This entry looks for the biaxial strain in the (0001) plane at which Mg8TeSe3S4 (P3m1) has a minimum direct gap of 1.956 eV, within 0.006 eV. The runs use r2SCAN in VASP. The settings that can be computed are 0, +0.75, +1.5 and +2.25 %.

The search starts at 0 %. The result there is 1.911 eV. The search began at the end of the range. That first value was too low. So the remaining settings all lie on one side. Next comes +1.5 %, which gives 1.998 eV. The next setting comes from a straight line through the last two runs, which gives about +0.78 %. The nearest available choice is +0.75 %. The run there gives 1.956 eV. This is within the tolerance of the target. The search ends.

Runs, in the order performed:

| strain (%) | minimum direct gap (eV) |
|---|---|
| 0 | 1.911 |
| 1.5 | 1.998 |
| 0.75 | 1.956 |